### A crystal with the wanted minimum direct gap among crystals that contain oxygen

To find a minimum direct gap of 1.786 eV within 0.200 eV among 9 crystals that contain oxygen, we calculated the candidates one at a time with MS-B86bl in VASP. All geometries were relaxed with r2SCAN first, and the values here were calculated on those.

The table below gives the known mean atomic mass of each candidate.

```
candidate	mean atomic mass (u)
Al2O3 (C2/m)	20
In2O3 (C2/m)	56
ZnO (R3m)	41
MgCdO2 (Pmmn)	42
Ga2O3 (C2/m)	37
CaMgO2 (Pmmn)	24
MgZnO2 (Pmmn)	30
InGaZnO4 (R3m)	45
CoBiO3 (R3m)	63
```

Earlier results for crystals that contain oxygen show that those with a higher mean atomic mass mostly have a smaller minimum direct gap. This helps decide which candidate to try next.

First up is In2O3. Its minimum direct gap comes out at 1.306 eV. The result is below the target, so the next candidate should have a lower mean atomic mass. InGaZnO4, with 45 u, comes out at 1.446 eV. Since that is too low, we pick MgCdO2, whose mean atomic mass is lower at 42 u. Its result is 1.882 eV. That matches the target of 1.786 eV, so the search ends here.